What strain along [001] under uniaxial stress brings the volume per atom of ZrNbSi2O8 (I-4m2) to 11.162 Å³, within 0.008 Å³? This was settled by calculations with PET-OMat-S, using UPET. Calculations are restricted to the settings 0, +1.2, +2.4 and +3.6 %, and no others can be run.

The first run, at 0 %, gave 11.104 Å³. Because the result so far was too low and stretching a crystal usually gives it more volume, +1.2 % was chosen next. It gave 11.145 Å³.

This moved toward the target but not far enough, and the next run was made further on, at +2.4 %. It gave 11.183 Å³. The target of 11.162 Å³ could not be met within the tolerance. It falls between the results for +1.2 % and +2.4 %, two neighbouring settings, and of these +1.2 % is closer, with 11.145 Å³. Interpolating linearly between the two results places the target at about +1.7 %.